Which of the 11 crystals that contain nitrogen has a density of 11.77 g/cm³? A result within 0.30 g/cm³ is accepted, and the density is obtained for each candidate separately from PBEsol calculations in VASP. For all candidates, the mean atomic mass is known in advance. The values are as follows.

```
candidate,mean atomic mass (u)
Mn3PtN (R-3m),75
Ta3Nb3CN5 (P4mm),75
Mg3CdI2N2 (Cmm2),58
CrWN2 (P6_3/mmc),66
Al2Ga3Sb3N2 (Imm2),66
Al3Ga5N8 (P3m1),34
TlGe2SbN4 (I-4),66
Zr3Hf2TiN6 (Cm),64
SiGe4SnN8 (R3m),39
TiTa2CN2 (P-3m1),75
TaCrN2 (P4/mmm),65
```

Earlier results for crystals that contain nitrogen show that those with a higher mean atomic mass mostly have a higher density. This is used to guide the choice of the next candidate.

1. TaCrN2 is calculated first. The result is 11.20 g/cm³.
2. As the result is too low, CrWN2 is taken next, its mean atomic mass of 66 u being higher. The calculation gives 12.06 g/cm³.

This result is within the tolerance of the target, so the search among the crystals is complete.